Calculations with r2SCAN, run in VASP, were used to find the biaxial strain in the (001) plane that brings the median optical transition energy of ZnSnP2 (I-42d) to 4.209 eV, allowing a deviation of 0.009 eV. For this question the available runs cover -2, -1, 0, +1 and +2 % only.

The first run, at −1 %, gives 4.364 eV. This is too high, and since a single run does not show which way to go, a second one is made at +1 %, giving 4.266 eV.

A straight line through the last two runs reaches the target at about +2.2 %. The nearest available setting is +2 %, which gives 4.213 eV. This meets the target of 4.209 eV within the tolerance, and the search is complete.

The following table gathers all of these runs in the order in which they were carried out.

| strain (%) | median optical transition energy (eV) |
|---|---|
| −1 | 4.364 |
| 1 | 4.266 |
| 2 | 4.213 |